Selecting from crystals of space group R32 by density

Sought is the one among 14 crystals of space group R32 whose density equals 4.538 g/cm³ within 0.200 g/cm³. Each candidate is calculated in turn with SevenNet-l3i5 using SevenNet 0.13.0.

Already available for all candidates is the mean atomic mass, listed here.

```
candidate      mean atomic mass (u)
SrHfTi2O6                        46
SrAl2B2O7                        23
YScO3                            36
Ti2SnPbO6                        52
HgGeO3                           64
KLiTa2O6                         50
BaAl2SnO6                        41
Ca6Ti2CoPdO12                    32
RbLiTa2O6                        55
Hf3Mo3Sn2                       133
Sc3AlO6                          26
NaLiTa2O6                        49
ZnSnO3                           46
SrTiBi2O6                        65
```

Guiding the choice is a trend seen in earlier results for crystals of space group R32: a higher mean atomic mass mostly goes with a higher density.

First comes SrAl2B2O7, whose density comes out as 2.658 g/cm³. The next candidate, SrHfTi2O6, has a higher mean atomic mass (46 u), as the last result was too low. It gives 6.437 g/cm³. With the value above the target, Sc3AlO6 is tried next for its lower mean atomic mass of 26 u. The result is 3.851 g/cm³. Next is Ca6Ti2CoPdO12, with a mean atomic mass of 32 u, closest among the remaining candidates to the estimate of 31 u from a straight line through the last two results. It gives 4.153 g/cm³. This is too low, so a crystal with a higher mean atomic mass comes next: YScO3, whose mean atomic mass is 36 u. It gives 4.507 g/cm³. With this crystal found, the search is complete after five runs.